Selecting a crystal by density from crystals that contain tellurium

Among 8 crystals that contain tellurium, which one reaches a density of 3.5 g/cm³ within 0.1 g/cm³? HSE06+D3 calculations in VASP test one candidate at a time.

For each candidate, the mean atomic mass is already available:

```
candidate	structure	mean atomic mass (u)
SiTe2	P2_1/c	94.43
Mg2In2Te2S3	P-3m1	69.96
Y2Bi2Te3S3	Pm	107.48
Mg2Ga2Te2S3	P-3m1	59.94
In2TeSe	P-6m2	109.05
Mg2Al2Te2S3	P-3m1	50.44
Mg2Sc2Te2S3	P-3m1	54.43
Bi2Te2S	R-3m	141.04
```

The search is guided by a trend seen in earlier results for crystals that contain tellurium: where the mean atomic mass is higher, the density is mostly higher as well.

1. First comes Mg2In2Te2S3. Its density is 4.4 g/cm³.
2. The value is too high. With a lower mean atomic mass of 50.44 u, Mg2Al2Te2S3 is next and gives 3.5 g/cm³.

This is the crystal that was looked for, and the search stops here.